Let us find the share of Se replaced by S at which Ag4TeSe5 (I4/m) reaches a reflectance at 589 nm of 44.27 %, to within 0.70 %. We try settings one at a time, calculating each with VASP at the r2SCAN level. Only the settings 0, 40, 60, 80 and 100 % are open to us, so we work with these.

As a starting point we take 100 %, which gives 31.85 %. We began at one end of the range and got a value below the target. The search can only continue in one direction now. Trying 60 % gives 42.88 %. Since the last change went the right way but not far enough, the next setting is 0 %. It gives 53.08 %. The target lies between the results at 0 % and 60 %, so we try 40 %, which lies between them. It gives 44.63 %. That is close enough to the target of 44.27 %, and we can stop. To hit 44.27 % exactly, interpolation between the runs suggests a setting of about 44.1 %.

Here is the complete list of runs, in the order in which they were done.

| share replaced (%) | reflectance at 589 nm (%) |
|---|---|
| 100 | 31.85 |
| 60 | 42.88 |
| 0 | 53.08 |
| 40 | 44.63 |